# How the pressure sets the density of ZnS (zinc blende)

Using VASP 6.6.1 with PBEsol, we search for the pressure at which the density of ZnS (zinc blende) equals 4.21 g/cm³ to within 0.01 g/cm³. Calculations can be run only at the settings 0, 1.5, 3, 4.5 and 6 GPa.

A first run at 4.5 GPa gives a value of 4.42 g/cm³. The result is too high. Physics helps with the next choice here: pressure raises the density. Following this, we move to 3 GPa, which gives 4.36 g/cm³.

A linear estimate from the last two runs points to about −0.8 GPa. The nearest setting we can use is 0 GPa, and it gives 4.21 g/cm³. The result is within the tolerance of the target value, so no further runs are needed. In total the search took three runs.